Which of 10 crystals of space group Fddd has a maximum atomic spin moment of 6.8 μB, within 0.1 μB? We calculate the maximum atomic spin moment one candidate at a time with PBE+U in VASP. For each candidate, the volume per atom from earlier calculations is listed here.

| candidate | volume per atom (Å³) |
|---|---|
| EuOs2Si2 | 19.5 |
| Eu4MgSi2N6 | 15.5 |
| EuOs2B2 | 15.4 |
| Mn2ZnO4 | 11.3 |
| Mn2HgO4 | 12.9 |
| Mn2CdO4 | 12.5 |
| Mn2Ag4O5 | 13.6 |
| Fe2Ag4O5 | 13.8 |
| Mn2CO4 | 10.1 |
| Li3Ni2AuO4 | 11.7 |

We choose candidates with one rule in mind: in earlier results for crystals of space group Fddd, those with a larger volume per atom mostly had a larger maximum atomic spin moment.

The first candidate is Mn2ZnO4, with a maximum atomic spin moment of 3.9 μB. Because the result is too low, Eu4MgSi2N6 is calculated next. Its volume per atom of 15.5 Å³ is larger, and it yields 6.7 μB. The result is close enough to 6.8 μB, so we have found the crystal we were after.